Matching a set value of band gap in a screen of crystals of space group P-1

The search concerned 9 crystals of space group P-1. A band gap of 4.499 eV, with a tolerance of 0.100 eV, was to be found, and the candidates were calculated one at a time at the LAK level with VASP. All structures had been relaxed previously, using PBE. The following table lists the candidates together with their known mean atomic mass.

| candidate | mean atomic mass (u) |
|---|---|
| RbInBP2HO9 | 27.87 |
| TaNbRe2Si8 | 72.58 |
| MgMoH2O5 | 22.47 |
| BiSbAs2O10 | 45.76 |
| Sc2Al3GaN6 | 27.05 |
| Ca8SbAsP2I4 | 67.93 |
| HfSi2SnO8 | 40.11 |
| Y2Sc4AlInN8 | 38.22 |
| KInBP2HO9 | 24.78 |

Among crystals of space group P-1, a higher mean atomic mass has mostly been found together with a smaller band gap in earlier results. The choice of the next candidate is guided by this.

The first candidate was BiSbAs2O10, for which a band gap of 1.478 eV was obtained. A result below the target was obtained, so MgMoH2O5 was selected, having a lower mean atomic mass of 22.47 u. The calculation gave 4.482 eV. This crystal meets the tolerance and is recorded as the result of the search, which required two runs.